We search 14 crystals that contain thallium for a band gap of 0.862 eV, within 0.200 eV, with one rSCAN calculation in GPAW per candidate. The calculations use structures previously relaxed with PBE.

For all candidates, the mean atomic mass is known beforehand and listed below.

```
candidate,structure,mean atomic mass (u)
Tl2SnPbI6,P4/m,149.61
Tl3SbO3,R3m,111.84
InTl2SbS4,I-42m,96.70
Tl2BrCl,P4mm,131.03
GaTlBi2,P4/mmm,173.02
Tl3SbS4,I-43m,107.89
NbTl3Se2S2,Fmm2,116.01
NaTiTlF6,F-43m,43.25
Tl3SbTe3,R3m,159.67
LiInTl2Cl6,P-3m1,74.32
In2TlSbS4,I-42m,85.50
InTlBi2,P4/mmm,184.29
Tl2SnPbICl5,Pmmm,103.88
Tl3SbS3,R3m,118.73
```

Earlier results for crystals that contain thallium show that those with a higher mean atomic mass mostly have a smaller band gap, which guides the choice.

1. The search begins with Tl2SnPbICl5, with a band gap of 1.224 eV.
2. Being too high, the result calls for a higher mean atomic mass. NbTl3Se2S2, with 116.01 u, gives 2.061 eV.
3. Contrary to the rule of thumb, the result moved away from the target with NbTl3Se2S2. Factors other than the mean atomic mass play a role, and we go on. A higher mean atomic mass should lower the result, so Tl2SnPbI6 (149.61 u) is calculated next, giving 1.269 eV.
4. The straight line through the last two results reaches the target near a mean atomic mass of 166.88 u. The nearest candidate left is GaTlBi2 (173.02 u), with 0.000 eV.
5. A straight line through the last two points gives a mean atomic mass of about 157.12 u. We take Tl3SbTe3, whose mean atomic mass of 159.67 u is nearest among those left, and obtain 0.794 eV.

This crystal matches the target of 0.862 eV within tolerance and is the one sought, found after five runs.